Target: a lattice parameter a of 4.072 Å (within 0.010 Å) for SrLi4TeC (R3m). The pressure is varied and each setting is calculated with PBE in VASP. The answer is limited to the computed settings, which are 0, 3, 6 and 9 GPa.

Starting at 0 GPa, the run gives 4.256 Å. The current result is too high, and pressure usually shortens the lattice parameters. The search therefore moves to 6 GPa. This gives 4.068 Å. With this run the target of 4.072 Å is reached within the tolerance, after two runs in all. Exactly 4.072 Å would lie at about 5.87 GPa, interpolated between the runs.